The aim is to find the biaxial strain in its plane at which WTeSe (single layer) has a mean nearest-neighbour distance of 2.6221 Å, within 0.0040 Å. The runs use Stillinger-Weber in LAMMPS. Runs can be made at -2.4, -1.2, 0, +1.2 and +2.4 % only.

A first calculation at -2.4 % yields 2.5504 Å.

The last result was too low. In general, stretching a crystal usually moves its atoms apart. This led to -1.2 % as the next setting, with a result of 2.5687 Å.

The last two runs define a straight line. It meets the target at about +2.3 %. The next run is at +2.4 %, the nearest setting. The result is 2.6218 Å.

This is within the tolerance, and the search ended.